The task is to find, among 10 crystals that contain aluminium, one with a minimum optical phonon frequency within 4.00 cm⁻¹ of 129.17 cm⁻¹. Each candidate requires a separate PET-MAD-S 1.6 calculation in UPET.

For each candidate, the bulk modulus is available from earlier calculations. The values are these:

| candidate | bulk modulus (GPa) |
|---|---|
| TiAl3N4 (P-43m) | 199.3 |
| Al3Ga3AsP5 (Pmm2) | 76.3 |
| Al2CuIr (P4/mmm) | 154.4 |
| Al2In3Sb3As2 (Imm2) | 51.9 |
| Al2In4SbP5 (Cm) | 63.7 |
| Al2CS (R-3m) | 141.6 |
| Al3S4 (Fd-3m) | 82.7 |
| AlIn4As3N2 (C2) | 84.3 |
| AlIn3SbAs3 (Pmm2) | 53.8 |
| AlWSe4 (C2/m) | 59.6 |

Among crystals that contain aluminium, a higher bulk modulus has in earlier results mostly gone with a higher minimum optical phonon frequency. The choice of candidates follows this rule. Starting with Al3Ga3AsP5, the calculated minimum optical phonon frequency is 69.19 cm⁻¹. The result falls short of the target. The next candidate has a higher bulk modulus: Al2CS (141.6 GPa), giving 106.93 cm⁻¹. The value is below the target, which calls for a higher bulk modulus. Al2CuIr, at 154.4 GPa, gives 118.24 cm⁻¹. Since the value lies below the target, TiAl3N4 is chosen for its higher bulk modulus of 199.3 GPa. It yields 308.72 cm⁻¹. Search for 129.17 cm⁻¹: closed without a match. The bulk modulus sought lies between 154.4 GPa and 199.3 GPa, as inferred from the results so far and from the search rule. No remaining candidate lies in that interval. Best result: 118.24 cm⁻¹, for Al2CuIr.